# Screening films that contain strontium for a target ionisation energy

Here we search 14 films that contain strontium for an ionisation energy of 3.98 eV, allowing 0.10 eV either way. Every calculation is a PBEsol run in the unnamed plane-wave code, made for one candidate before moving on.

From earlier calculations, the band gap of each candidate is already known, as listed below.

| candidate | crystal structure | film | band gap (eV) |
|---|---|---|---|
| SrF2(110) | fluorite | 10.2 Å | 5.6 |
| SrTaNO2(010) | Pmc2_1 | 11.5 Å | 1.9 |
| SrN6(010) | Fddd | 11.5 Å | 3.4 |
| SrGeF6(110) | Fm-3m | 8.9 Å | 4.6 |
| Sr2Ca2Bi2O(100) | Imm2 | 9.6 Å | 0.3 |
| Sr3Al2O6(101) | I4/mmm | 3.7 Å | 2.7 |
| SrAgBiSe3(010) | P2_1/m | 6.3 Å | 0.9 |
| SrTiO3(100) | I4/mcm | 5.5 Å | 3.2 |
| SrBiSbO6(11-20) | P312 | 8.2 Å | 1.0 |
| SrCaSbI(110) | P4/mmm | 6.6 Å | 0.8 |
| Ba2SrS3(001) | Immm | 13.2 Å | 1.9 |
| SrCl2(110) | fluorite | 22.0 Å | 4.7 |
| SrHfO3(100) | Pnma | 11.6 Å | 3.7 |
| Sr2TiO4(100) | I4/mmm | 3.9 Å | 3.0 |

Previous results for films that contain strontium suggest that a larger band gap generally accompanies a higher ionisation energy. The choice of candidate is guided by this.

The search opens with SrHfO3(100), which gives 5.89 eV. That is too high, so we turn to a crystal with a smaller band gap: SrBiSbO6(11-20), whose band gap is 1.0 eV. It gives 6.91 eV. Against expectation, SrBiSbO6(11-20) moves us away from the target, so the band gap alone cannot guide the choice. We go on. To bring the value down, we move to SrCaSbI(110), whose band gap of 0.8 eV is smaller. Its result is 3.93 eV. That matches the target of 3.98 eV, so this crystal is the one sought.